We are looking for a crystal among 11 films with (001) faces that contain chlorine whose electron affinity is 4.169 eV, to within 0.100 eV. Each candidate is calculated with r2SCAN in VASP 6.6.1, one after the other.

We start from the band gap of each candidate, which earlier calculations provide:

| candidate | crystal structure | film | band gap (eV) |
|---|---|---|---|
| CdCl2(001) | Pnnm | 9.7 Å | 3.07 |
| BaCl2(001) | Pnma | 9.4 Å | 5.99 |
| InCl(001) | Cmcm | 6.7 Å | 2.31 |
| CsClO4(001) | F-43m | 16.2 Å | 6.27 |
| CaCl2(001) | Pnnm | 8.2 Å | 5.89 |
| TlCl(001) | rock salt | 9.5 Å | 3.11 |
| NaCl(001) | rock salt | 8.4 Å | 5.94 |
| CsCl(001) | rock salt | 14.2 Å | 5.36 |
| AgCl(001) | rock salt | 11.1 Å | 1.62 |
| CsAgCl2(001) | Cmcm | 5.5 Å | 3.42 |
| Rb2CuBr2Cl2(001) | Cmce | 10.7 Å | 0.83 |

We let earlier results guide the search. For films with (001) faces that contain chlorine, those with a larger band gap have mostly shown a smaller electron affinity. We started with CsAgCl2(001), which gives 2.241 eV. This falls short of the target. A candidate with a smaller band gap is needed, and Rb2CuBr2Cl2(001), with a band gap of 0.83 eV, gives 5.516 eV. Drawing a straight line through the last two results, we expect the target at a band gap of roughly 1.90 eV. AgCl(001), with 1.62 eV, is the nearest remaining candidate and gives 4.146 eV. That matches the target of 4.169 eV within the tolerance, and the search ends after three runs.